### Progress on matching a set band gap among crystals that contain gallium

Our aim was to identify, among 13 crystals that contain gallium, a crystal with a band gap of 4.0 eV to within 0.1 eV. Each candidate's band gap was calculated in turn with r2SCAN+D3(BJ)-ATM in the unnamed plane-wave code. Earlier calculations have already given the mean nearest-neighbour distance for every candidate, and these values are collected in the following table.

| candidate | mean nearest-neighbour distance (Å) |
|---|---|
| GaP (zinc blende) | 2.3523 |
| GaTe (P6_3/mmc) | 2.5465 |
| YAlGaInO6 (R3) | 1.9616 |
| GaInSb2 (Pmn2_1) | 2.6844 |
| GaInO3 (Cmc2_1) | 1.9096 |
| GaIn5N6 (P31m) | 2.0655 |
| Ga2S3 (Cc) | 2.2429 |
| Ga8SbP7 (F-43m) | 2.3699 |
| Ga3InSb3As (Amm2) | 2.6083 |
| ScAlGa2O6 (Cm) | 1.8649 |
| SrAlGaSe4 (P4/nbm) | 2.5215 |
| Ga2Tl2Se3S (P3m1) | 2.5549 |
| Al3GaP2N2 (P3m1) | 2.0235 |

Earlier results for crystals that contain gallium show that those with a larger mean nearest-neighbour distance mostly have a smaller band gap, and this was used to guide the choice of candidates. We began with GaInO3 and obtained a band gap of 2.3 eV. The result was too low. We therefore chose a candidate with a smaller mean nearest-neighbour distance, ScAlGa2O6 with 1.8649 Å, and obtained 4.0 eV. This is the crystal that was sought, so the search ended here after two runs.